Using rev-vdW-DF2 in CP2K 2026.2, we searched for the strain along [1-100] under uniaxial stress that brings the density of InGe2SbTe5 (P3m1) to 6.01 g/cm³, with a tolerance of 0.01 g/cm³. The calculations could only be carried out at -3, -1.5, 0, +1.5 and +3 %, so the answer has to be read from these settings.

The search opened with a run at 0 %, which gave 6.06 g/cm³.

Since stretching a crystal usually lowers its density, and the value found so far was too high, the search shifted to +3 %, where the result was 6.01 g/cm³. This lies within the tolerance, so the search ended here after two runs.